# Finding the pressure that gives Hf3Mo3C2N4 (P-3m1) the wanted lattice parameter a

For Hf3Mo3C2N4 (P-3m1), we search for the pressure that gives a lattice parameter a of 3.00 Å within 0.01 Å, calculating each setting with SevenNet-0 in SevenNet. Keep in mind that calculations are available only at 0, 5, 10 and 20 GPa, so the answer has to be one of these settings.

We start at 0 GPa and obtain 3.05 Å.

So far the result is too high. Recall that pressure usually shortens the lattice parameters. Following that, we try 5 GPa next and obtain 3.02 Å.

The linear estimate through the last two runs is about 8.3 GPa. At 10 GPa, the nearest setting available, the result is 3.00 Å.

This is within the tolerance, so the search stops here.